Screening crystals that contain arsenic for a given effective hole mass

The aim here is to find, among 10 crystals that contain arsenic, one with an effective hole mass of 0.577 mₑ to within 0.020 mₑ. Each candidate is calculated in turn using PBE in FLEUR.

From earlier calculations, we have the following values of band gap for the candidates.

| candidate | band gap (eV) |
|---|---|
| Al3As2P (Imm2) | 1.48 |
| AlAsO3 (R3m) | 3.79 |
| HfTl2As2S6 (P-3) | 1.63 |
| Al2GaAs2P (I-4m2) | 1.31 |
| AlGa2As3 (I-4m2) | 0.63 |
| Al2AsP (R3m) | 1.42 |
| Al3AsP2 (P3m1) | 1.38 |
| Al3As2P (P3m1) | 1.42 |
| AlIn2As2P (I-4m2) | 0.44 |
| Ga5As4P (I-4) | 0.43 |

Earlier results for crystals that contain arsenic show that those with a larger band gap mostly have a larger effective hole mass, which helps guide the choice here.

Starting with Al3As2P (P3m1), the calculation gives 0.266 mₑ. That is too low, so we turn to a crystal with a larger band gap: Al3As2P (Imm2), whose band gap is 1.48 eV. It gives 0.268 mₑ. With the result below the target, we try HfTl2As2S6, whose band gap of 1.63 eV is larger. Its result is 0.578 mₑ. That settles it: this is the crystal the search set out to find.